From a set of 11 crystals that contain germanium, a crystal with a formation energy of −0.391 eV/atom (tolerance 0.030 eV/atom) is sought. The calculations are carried out with BEEF-vdW in VASP 6.6.1, for one candidate at a time. Earlier calculations provide the volume per atom for every candidate, as given in the following table.

| candidate | structure | volume per atom (Å³) |
|---|---|---|
| VGeS4 | I4_1md | 19.7 |
| W2SiGe3 | Amm2 | 15.0 |
| ZrHfGe2O8 | I-4 | 10.7 |
| Hg2GeSnAsP3 | P1 | 26.0 |
| VMoSi2Ge2 | Aem2 | 14.1 |
| Hg2GeSnP4 | I-4 | 25.2 |
| Ti2TaPd3Ge3 | Amm2 | 16.1 |
| ZnCu2GeTe2Se2 | P1 | 25.9 |
| Zr4Si3Ge5 | Cm | 17.9 |
| BaSrCu2Ge6 | Amm2 | 21.6 |
| MgCdGe2P4 | I-4 | 23.0 |

Previous results for crystals that contain germanium suggest that the formation energy is mostly higher when the volume per atom is larger, and the candidates are chosen accordingly.

The first candidate is Hg2GeSnAsP3, whose formation energy comes out as 0.102 eV/atom. Too high, so MgCdGe2P4 is tried next, with a smaller volume per atom of 23.0 Å³. Its result is −0.221 eV/atom. A linear estimate from the two most recent results places the target near a volume per atom of 21.4 Å³. The closest remaining candidate is BaSrCu2Ge6 (21.6 Å³), which yields −0.322 eV/atom. Linear estimation from the two latest results points to a volume per atom near 20.6 Å³. The remaining candidate closest to this is VGeS4 (19.7 Å³), for which the result is −0.411 eV/atom. This crystal therefore meets the target of −0.391 eV/atom within the tolerance and is the one sought.